Target for this search: a mean nearest-neighbour distance of 2.0983 Å for GaCu3N (Pm-3m), within 0.0020 Å, set by choosing the pressure. The runs are done with r2SCAN in the unnamed plane-wave code. The available settings are 0, 2.5, 5, 7.5 and 10 GPa, and runs at settings in between are not possible.

At 0 GPa, the first result is 2.1321 Å. So far the result is too high. It is known that pressure usually brings the atoms closer together. Following this, the search moves to 5 GPa and obtains 2.1078 Å. The linear estimate through the last two points is about 7.0 GPa. At 7.5 GPa, the nearest setting available, the result is 2.0970 Å. This lies within the tolerance, so the search ends here.

For reference, all runs carried out so far are collected here in the order they were made.

| pressure (GPa) | mean nearest-neighbour distance (Å) |
|---|---|
| 0 | 2.1321 |
| 5 | 2.1078 |
| 7.5 | 2.0970 |